# Finding the biaxial strain in the (0001) plane at which Sn4TeS7 (R3m) reaches a target density

In this protocol the biaxial strain in the (0001) plane is varied until the density of Sn4TeS7 (R3m), calculated with PBEsol in GPAW 26.7.0, matches 4.657 g/cm³ within 0.010 g/cm³. Runs are available at -1, 0, +1 and +2 % and at no other setting.

A first calculation at 0 % gives a value of 4.723 g/cm³. As the current result is too high and stretching a crystal usually lowers its density, the search continues on the side this indicates, with +1 %. That run gives 4.652 g/cm³. The target of 4.657 g/cm³ is thus met within the tolerance, which concludes the search.